### The strain along [010] under uniaxial stress at which Hf4CoCu (C2/m) attains a prescribed uniaxial stress

We search for the strain along [010] under uniaxial stress that gives Hf4CoCu (C2/m) a uniaxial stress of 2.30 GPa within 0.20 GPa. The uniaxial stress is calculated with PBE in VASP 6.6.1. Only the settings -1.5, -0.75, +0.75 and +1.5 % are available for calculation.

Starting at -0.75 %, the result is -1.23 GPa. The search has so far given a value that is too low. We used the fact that more stretching needs more tensile stress to choose the next setting. That setting is +0.75 %. The result is 1.15 GPa. A linear estimate from the last two runs places the target near +1.47 %. The run at +1.5 %, the nearest available setting, gives 2.22 GPa. With 2.22 GPa, the run at +1.5 % meets the target of 2.30 GPa. The search used three runs.